### Dependence of the mean nearest-neighbour distance of Th2BiN2 (I4/mmm) on pressure

At which pressure does Th2BiN2 (I4/mmm) attain a mean nearest-neighbour distance of 2.5915 Å, within 0.0030 Å? The question was addressed by a series of r2SCAN calculations in VASP. Runs can be carried out at 0, 1, 2 and 4 GPa and at no other settings.

At 0 GPa, the first calculation yielded 2.6181 Å. Because pressure usually brings the atoms closer together, a result that is too high indicates on which side the next setting lies. 1 GPa was therefore run, giving 2.6094 Å.

A linear estimate from the last two results places the target near 3.1 GPa. The closest available setting is 4 GPa, which gave 2.5862 Å. As the results at 1 GPa and 4 GPa fall on either side of the target, 2 GPa was calculated next and gave 2.6012 Å. Neither 2 GPa nor 4 GPa gives a result within the tolerance of the target, although 2.5915 Å lies between the two. No further settings are available between them. The best result is 2.5862 Å, obtained with 4 GPa, and the target corresponds to about 3.3 GPa on a straight line between the two results.

The following table collects every run described in this section, ordered as they were made.

```
pressure (GPa)  mean nearest-neighbour distance (Å)
0                                            2.6181
1                                            2.6094
4                                            2.5862
2                                            2.6012
```